**Adjustment of the minimum direct gap of MgTe (wurtzite) by variation of the thickness of a film with (10-10) faces**

For MgTe (wurtzite), the thickness of a film with (10-10) faces is to be found at which the minimum direct gap comes to 2.499 eV, with a tolerance of 0.020 eV. The runs are done with PBE+D3(BJ) in GPAW. The crystal structures had been relaxed with PBE before these calculations. Runs may be carried out at 4, 8, 12 and 16 Å, and at no other settings.

A starting run at 12 Å yields 2.434 eV. This is too low, and with one run it is not yet known which way to go. A second run is made at 4 Å, giving 2.857 eV. The results at 4 Å and 12 Å lie on either side of the target. A run at 8 Å, in between, gives 2.498 eV. With this, the target of 2.499 eV is met within the tolerance, and the search is ended.